At what pressure does the mean nearest-neighbour distance of Lu2Ge2O5 (P-3m1) come to 2.2354 Å within 0.0010 Å? I determined this with r2SCAN calculations in the unnamed code. The available runs cover 0, 1.5, 3, 4.5 and 6 GPa and nothing in between.

Starting at 0 GPa, I obtain 2.2626 Å. With the value too high, I used what is known from physics: pressure usually brings the atoms closer together. That pointed me to 3 GPa, and the run gave 2.2488 Å. A linear estimate gives about 5.9 GPa. The nearest available setting is 6 GPa, and there the value is 2.2356 Å. This result meets the target within the tolerance, and three runs were enough.